Calculations with EAM in LAMMPS serve to determine the biaxial strain in the (001) plane at which Zr2Ni (I4/mcm) reaches a volume per atom of 17.85 Å³, within 0.02 Å³. The accessible settings are limited to -1.6, -0.8, 0, +0.8 and +1.6 %, and no intermediate values can be run.

At 0 %, the first run gives 17.78 Å³. At this stage the value is too low. Given that stretching a crystal usually gives it more volume, +0.8 % is the setting to try next, and it gives 17.89 Å³. None of the available settings gives a result within the tolerance. The target of 17.85 Å³ falls between the results of the neighbouring settings 0 % and +0.8 %. +0.8 % is the closer of the two, with 17.89 Å³, and a straight line between both results meets the target at about +0.51 %.